## A target density among crystals of space group P-1

Using PET-OMAD-S in UPET 0.3.1, we work through 10 crystals of space group P-1, one at a time, in search of a density of 3.2 g/cm³ within 0.2 g/cm³.

For all candidates, the mean atomic mass is known in advance, as the following table shows.

```
candidate     mean atomic mass (u)
Na4PbO4                         40
Na4SnO4                         31
ZrTiSi4                         42
Na4GeO4                         25
K4PbO4                          48
PdPtAs4                        100
W3Mo                           162
Na2Co4CuAgO8                    36
In2AuSb2                       134
V4AgBiO12                       40
```

Earlier results for crystals of space group P-1 show that those with a higher mean atomic mass mostly have a higher density. This guides the choice of candidates.

We calculate PdPtAs4 first and obtain 8.4 g/cm³. The result is too high. A lower mean atomic mass points to ZrTiSi4, with 42 u, and the calculation gives 4.6 g/cm³. The value exceeds the target, so we move to Na4GeO4, whose mean atomic mass of 25 u is lower. It gives 3.1 g/cm³. This crystal meets the target of 3.2 g/cm³, and the search stops.